# Matching a wanted onset of strong absorption within crystals that contain arsenic

Among 10 crystals that contain arsenic, one with an onset of strong absorption of 4.2 eV, within 0.1 eV, is sought. Calculations use HSE06 in VASP, for one candidate at a time. The table below gives the band gap of every candidate. These values come from earlier calculations.

| candidate | band gap (eV) |
|---|---|
| Mg2AsP7 (P1) | 1.09 |
| Mg2ZnAs2 (P3m1) | 1.05 |
| ScAg2AsS4 (P2/m) | 0.84 |
| BAs (zinc blende) | 1.85 |
| MgAs2P2 (P2_1/c) | 0.79 |
| MgAs4 (P2_1/c) | 0.70 |
| Mg2HgAs2 (P3m1) | 0.45 |
| GaAs (wurtzite) | 1.34 |
| MgAs3P (Pc) | 0.73 |
| MgSiAs2 (I-42d) | 1.84 |

Earlier results for crystals that contain arsenic show that those with a larger band gap mostly have a higher onset of strong absorption. This guides the choice of candidate.

For Mg2AsP7, the first candidate, the onset of strong absorption is 2.9 eV. This is too low. So a crystal with a larger band gap is next: BAs, with a band gap of 1.85 eV. It gives 4.2 eV. This is the crystal that was looked for. The search took two runs.